Objective: an effective electron mass of 0.12 mₑ ± 0.01 mₑ among 9 crystals that contain germanium. Method: PBEsol+D3 in GPAW, one candidate per run. The crystal structures were relaxed with PBE beforehand. Table of band gaps for all candidates, taken from earlier calculations:

\begin{tabular}{lr}
\hline
candidate & band gap (eV) \\
\hline
Mg2SiGeN4 (Pc) & 3.162 \\
MgZn3Si2Ge2N8 (P1) & 2.687 \\
Mg3ZnSi2Ge2N8 (P1) & 2.892 \\
Si3Ge3N8 (Imm2) & 1.999 \\
Zn2SiGeN4 (Pc) & 2.424 \\
SiGeSn2O8 (Pm) & 0.921 \\
SiGe4SnN8 (P1) & 1.288 \\
Ge3SnO8 (Cmmm) & 0.767 \\
Ge2SnN4 (Cc) & 0.566 \\
\hline
\end{tabular}

Guiding rule, from earlier results for crystals that contain germanium: the band gap and the effective electron mass mostly rise together, so a larger band gap points to a larger effective electron mass.

The search begins with Mg2SiGeN4, for which the result is 0.29 mₑ. The value exceeds the target. Next is Ge3SnO8, which has a smaller band gap (0.767 eV). Result: 0.18 mₑ. Above target. The next candidate, Ge2SnN4, has a smaller band gap of 0.566 eV and returns 0.13 mₑ. The value agrees with 0.12 mₑ within tolerance, which identifies this crystal as the one being searched for.